Biaxial strain in the (110) plane required for a target Poisson's ratio in Al2Os (I4/mmm)

Question: at which biaxial strain in the (110) plane does the Poisson's ratio of Al2Os (I4/mmm) reach 0.205, within 0.001? The answer is obtained from PBEsol calculations in Quantum ESPRESSO. Calculations are available only at -1, -0.5, 0, +0.5 and +1 %.

Starting at 0 %, the value obtained is 0.200. The result lies below the target. To find out which way the value moves, a run at +0.5 % is made, giving 0.197. A straight line through the last two results puts the target near −0.83 %. At −1 %, the nearest setting available, the value is 0.205. This meets the target within the tolerance. No further runs were made.